The aim is the biaxial strain in the (001) plane at which TlSbO2 (P4mm) has a volume per atom of 18.315 Å³, within 0.020 Å³. Runs with PBE+D3(BJ) in VASP are used to find it. The available settings are limited to -2.25, -1.5, -0.75 and 0 %.

Starting at 0 % gives a value of 18.648 Å³. So far the value was too high. The next setting, −0.75 %, lies on the side indicated by the fact that stretching a crystal usually gives it more volume. Its result was 18.529 Å³. A linear estimate from the last two results puts the target near −2.10 %. The closest setting is −2.25 %, which gives 18.309 Å³. This lies within the tolerance of the target, so the search ends.

The table below lists all runs described above, in the order in which they were made.

```
strain (%),volume per atom (Å³)
0,18.648
-0.75,18.529
-2.25,18.309
```